A density to order: choosing from crystals of four elements

I had 9 crystals of four elements and wanted one with a density of 6.71 g/cm³, give or take 0.10 g/cm³. Using MACE-MPA-0 in MACE, I calculated the density for one candidate after another.

For every candidate, the mean atomic mass is already known:

```
candidate    structure  mean atomic mass (u)
La2FeRuSi2       P-4m2                 81.82
HfTiSn2O6         Pmm2                 55.98
GaIn3SbN3         Pmm2                 72.25
GaFeSb2O6           R3                 46.51
DyBi2ClO4       P4/mmm                 84.99
InCu9SnSb         P4mm                 77.27
Ti3Co3SiGe2      P-62m                 54.86
KScTi2O6          Pmm2                 27.58
KGdCo2O6        P4/mmm                 41.02
```

For crystals of four elements, earlier results show a clear tendency: a higher mean atomic mass mostly comes with a higher density. I let this guide the choice. First up is GaFeSb2O6, with a density of 5.72 g/cm³. That is too low, so next comes a crystal with a higher mean atomic mass: Ti3Co3SiGe2, with 54.86 u. It gives 6.75 g/cm³. This is the crystal I was looking for, and the search ends after two runs.